We search 11 films with (010) faces for an ionisation energy of 4.881 eV, allowing 0.050 eV either way. One candidate at a time, the ionisation energy is calculated with vdW-DF-C09 in SIESTA. All calculations start from crystal structures relaxed with PBEsol. Earlier calculations give us a starting point: the band gap of each candidate, shown in the table below.

```
candidate        crystal structure    film  band gap (eV)
V2CdO6(010)                   C2/m   7.1 Å            2.3
GaIn2AsP2(010)                Imm2  18.4 Å            0.9
KCSN(010)                     Pbcm  16.4 Å            4.1
LiHC2O2(010)                   P-1   4.7 Å            2.8
AlB3PN3(010)                    Cm   7.0 Å            0.8
Bi4PClO4(010)                 C2/m   3.8 Å            0.9
GaIn2As3(010)                   Cc  19.0 Å            0.5
Li4TaAlO6(010)                Amm2  10.3 Å            3.2
Li3Al2GaO6(010)               C2/m  12.8 Å            3.5
Ta2O5(010)                    Pmmn  13.0 Å            0.8
AlInCu2O4(010)                C2/m   6.1 Å            0.5
```

Earlier results for films with (010) faces show that those with a larger band gap mostly have a higher ionisation energy as well. We use this to guide the choice among the candidates.

The search opens with AlB3PN3(010), whose calculated ionisation energy is 5.097 eV.

The result is above the target. We therefore move to a smaller band gap and try GaIn2As3(010) (0.5 eV), which gives 4.881 eV.

So this crystal is the one we were searching for, and we can stop here.